Calculations with PBEsol, carried out in GPAW 26.7.0, are used to find the share of Cu replaced by Pd that brings the formation energy of Zr3Cu4Si2 (P-62m) to −0.8653 eV/atom, within 0.0070 eV/atom. Runs exist for 0, 25, 50, 75 and 100 % only.

A first calculation at 50 % returns −0.7766 eV/atom. The result exceeds the target. To find the direction, a second run follows at 75 % and yields −0.8680 eV/atom. Here the result is close enough to −0.8653 eV/atom to fall within the tolerance, which ends the search. An exact value of −0.8653 eV/atom corresponds, by interpolation, to about 74.3 %.